We sought the share of Ta replaced by V at which the density of Ta2O5 (C2/c) reaches 6.099 g/cm³, within 0.200 g/cm³, using r2SCAN calculations in the unnamed plane-wave code. Runs can be performed at 0, 25, 50, 75 and 100 %, and at no other setting.

The first run, at 100 %, gave 4.230 g/cm³. The search began at an extreme setting. That run gave a value below the target. All remaining candidates therefore lie on one side. The next run, at 50 %, gives 6.678 g/cm³. The target lies between the results at 50 % and 100 %, so the next run was at 75 %, between them. It gave 5.448 g/cm³. The search ends without a suitable setting. The neighbouring settings 50 % and 75 % bracket the target of 6.099 g/cm³. Both results lie outside the tolerance. The nearer result is 6.678 g/cm³, obtained at 50 %. Linear interpolation places the target at about 62 %.